Among 13 films that contain silver, a crystal is sought whose surface energy lies within 0.030 J/m² of 0.626 J/m². The surface energy is obtained candidate by candidate from MACE-MPA-0+D3(BJ) calculations in MACE.

The mean nearest-neighbour distance of each candidate is known from earlier calculations and is listed below.

| candidate | crystal structure | film | mean nearest-neighbour distance (Å) |
|---|---|---|---|
| Ag2Se(100) | P2_12_12_1 | 9.0 Å | 2.581 |
| LaAgO2(11-20) | P6_3/mmc | 7.7 Å | 2.119 |
| NaSc2AgO4(010) | C2/m | 8.0 Å | 2.075 |
| NaAgO(110) | I4/mmm | 13.2 Å | 2.161 |
| InAgS2(110) | I-42d | 6.2 Å | 2.448 |
| AgCl(001) | rock salt | 5.4 Å | 2.766 |
| RhAgO2(10-10) | P6_3/mmc | 13.2 Å | 2.046 |
| Ag2O3(010) | Fdd2 | 6.4 Å | 2.021 |
| CdAg2SiTe4(100) | I-42m | 15.7 Å | 2.620 |
| Ag2O(111) | Pn-3m | 8.1 Å | 2.084 |
| AgBiS2(11-20) | R-3m | 4.0 Å | 2.541 |
| RbHfAgTe3(010) | P2_1/m | 12.5 Å | 2.891 |
| AgP2(001) | P2_1/c | 7.1 Å | 2.254 |

The choice among the candidates draws on earlier results for films that contain silver, in which those with a larger mean nearest-neighbour distance mostly have a lower surface energy.

The search started from NaSc2AgO4(010), for which the calculated surface energy is 1.568 J/m². As the value is too high, the search moved to a larger mean nearest-neighbour distance, taking RbHfAgTe3(010) (2.891 Å). The outcome was 0.519 J/m². A straight line through the last two results places the target at a mean nearest-neighbour distance of about 2.808 Å. Of the remaining candidates, AgCl(001) comes nearest, at 2.766 Å, and it gave 0.347 J/m². Contrary to the guiding tendency, AgCl(001) led away from the target, which suggests that factors other than mean nearest-neighbour distance play a part. Further candidates are examined below. Because the result is too low, a candidate with a smaller mean nearest-neighbour distance followed, namely Ag2Se(100) with 2.581 Å. The calculated value is 0.628 J/m². The result matches the target of 0.626 J/m², so this is the crystal that was looked for.